The aim was to find which of 9 crystals that contain sulfur has a minimum direct gap of 2.48 eV, within 0.06 eV. Candidates were calculated one after another using PBE+D3 in Quantum ESPRESSO. The geometries come from an earlier relaxation with PBEsol. The mean atomic mass of each candidate is already known and is listed below.

| candidate | structure | mean atomic mass (u) |
|---|---|---|
| Na2Be3S4 | P-6m2 | 22.4 |
| LaSF | P4/nmm | 63.3 |
| ZnCd3Se3S | Cm | 83.9 |
| CdZnS2 | P3m1 | 60.5 |
| Zn3Cd2Se2S3 | R3m | 67.5 |
| MgCd2SeS2 | P3m1 | 65.4 |
| NaLaS2 | I4_1/amd | 56.5 |
| ZnCd2SeS2 | I-4m2 | 72.2 |
| BaSeS | Cc | 82.8 |

In earlier results for crystals that contain sulfur, crystals whose mean atomic mass is higher mostly have a smaller minimum direct gap. We rely on this trend when selecting candidates.

The first candidate was Zn3Cd2Se2S3, with a minimum direct gap of 0.85 eV. The last result fell short of the target. We therefore moved to a lower mean atomic mass and calculated NaLaS2 (56.5 u), obtaining 2.48 eV. It is therefore the crystal that was looked for. The search required two runs.